**Searching crystals that contain arsenic for a chosen shear modulus**

We have 11 crystals that contain arsenic and want one with a shear modulus of 81.49 GPa, give or take 3.00 GPa. Each candidate gets its own PET-MAD-S 1.6 calculation in UPET. The following table collects the volume per atom of each candidate, as known from earlier calculations.

<table>
<tr><th>candidate</th><th>structure</th><th>volume per atom (Å³)</th></tr>
<tr><td>Zn6Sb3As</td><td>R-3m</td><td>23.5</td></tr>
<tr><td>ScAlIn4As2N4</td><td>P3m1</td><td>18.0</td></tr>
<tr><td>Al3GaSb2As2</td><td>P3m1</td><td>26.1</td></tr>
<tr><td>Ga2InAs3</td><td>P3m1</td><td>24.7</td></tr>
<tr><td>ZnPtAs2</td><td>R3m</td><td>21.9</td></tr>
<tr><td>BaRh2AsP</td><td>I4mm</td><td>20.7</td></tr>
<tr><td>Al3Ga3AsN5</td><td>P3m1</td><td>12.4</td></tr>
<tr><td>Cu2AuAsSe4</td><td>P-42m</td><td>22.9</td></tr>
<tr><td>TaNbMo2As4</td><td>Pm</td><td>17.1</td></tr>
<tr><td>B5As2P2N</td><td>R3m</td><td>11.4</td></tr>
<tr><td>In4AsP3</td><td>P-43m</td><td>26.4</td></tr>
</table>

Earlier data on crystals that contain arsenic suggest that the volume per atom and the shear modulus move apart: a larger volume per atom mostly comes with a lower shear modulus. The choice of candidates follows this.

The first candidate is Zn6Sb3As, and its shear modulus comes out at 15.40 GPa. The result falls short. The next candidate, Al3Ga3AsN5, has a smaller volume per atom of 12.4 Å³ and yields 81.07 GPa. This crystal fits the target, and the search finishes after two runs.